This exercise finds the pressure giving Ti2NbVO8 (C2/m) a volume per atom of 11.048 Å³, within 0.020 Å³. All runs are CHGNet 0.3.0 calculations in the chgnet package. Only the settings 0, 1.5, 3 and 6 GPa are available for runs.

The search begins at 0 GPa, with a result of 11.155 Å³.
It is known that pressure lowers the volume per atom. The value so far is too high, so the next run uses 3 GPa, with a result of 10.979 Å³.
A straight line through the last two points hits the target at about 1.8 GPa. At 1.5 GPa, the closest available, we obtain 11.062 Å³.
The result lies within the tolerance, and the target of 11.048 Å³ is met after three runs.

The following table summarizes every run in the order in which it was performed.

```
pressure (GPa)  volume per atom (Å³)
0                             11.155
3                             10.979
1.5                           11.062
```